### Tuning the mean nearest-neighbour distance of BeS (zinc blende) by share of S replaced by O

Target: a mean nearest-neighbour distance of 1.799 Å for BeS (zinc blende), within 0.030 Å. I vary the share of S replaced by O and calculate with HSE06, using VASP 6.6.1. The available settings are 0, 25, 75 and 100 %, and nothing in between.

First run, at 0 %: 2.100 Å.

I started at one end of the available settings and the value was too high. Every remaining setting lies on one side. With 25 % the value is 1.876 Å.

Right direction, but not far enough. I go on to 75 %. It gives 1.747 Å.

Neither 25 % nor 75 % is within the tolerance, although the target falls between their results. Closest: 75 %, giving 1.747 Å. Linear interpolation puts 1.799 Å at about 55 %.